# Finding the strain along [001] under uniaxial stress that gives MgS (rock salt) a desired phonon-limited electron mobility at 300 K

The question addressed here is at which strain along [001] under uniaxial stress the phonon-limited electron mobility at 300 K of MgS (rock salt) reaches 117.37 cm²/(V s), within 1.00 cm²/(V s), and it is answered by PBEsol calculations in Quantum ESPRESSO. The mobility also draws on other calculations: HSE06 bands from VASP, and GGA electron–phonon couplings from Quantum ESPRESSO. Calculations are available only at 0, +1, +2 and +3 %, so the answer can be given only in terms of these settings.

The first setting tried is 0 %, which gives 138.41 cm²/(V s).

The opening run used a setting at the limit of the range, and its value turned out to be too high. This left only one side of the range open, so the search moved on to +1 %, where the value was 136.83 cm²/(V s).

This is closer to the target but still short of it, and the search therefore continues in the same direction at +2 %, which yields 127.98 cm²/(V s).

A straight line through the last two runs reaches the target at about +3.2 %. The nearest available setting is +3 %, which gives 117.40 cm²/(V s).

No further calculation is required, as this result already lies within the tolerance.